Among 9 crystals of space group P3m1, the one with a longitudinal speed of sound of 7.0 km/s is to be found, to within 0.1 km/s. The candidates are calculated one at a time in UPET with PET-OMAD-S. From earlier calculations, the mean nearest-neighbour distance is already available for every candidate. These values are shown below.

```
candidate    mean nearest-neighbour distance (Å)
VSi3C4                                    1.8942
ScAl2InN4                                 1.9632
CdZnS2                                    2.3726
HfMoN                                     2.1479
HfTiNb2C2N2                               2.1935
Zr2HfCN2                                  2.2693
ScInN2                                    2.1100
Zn2SeS                                    2.3513
Hg3Te2S                                   2.6803
```

From earlier results it is known that, for crystals of space group P3m1, the longitudinal speed of sound is mostly lower when the mean nearest-neighbour distance is larger. This rule, which is limited to crystals of space group P3m1, is followed here. The first candidate is Hg3Te2S, for which a longitudinal speed of sound of 2.8 km/s is obtained. The value is too low. The next candidate is therefore Zr2HfCN2, whose mean nearest-neighbour distance of 2.2693 Å is smaller, and 6.8 km/s is found for it. The next candidate is chosen with a straight line through the last two results, which meets the target at a mean nearest-neighbour distance of about 2.2487 Å. This is closest to HfTiNb2C2N2 (2.1935 Å), which gives 7.0 km/s. The target, 7.0 km/s, is met within the tolerance, so the search ends with this crystal after three runs.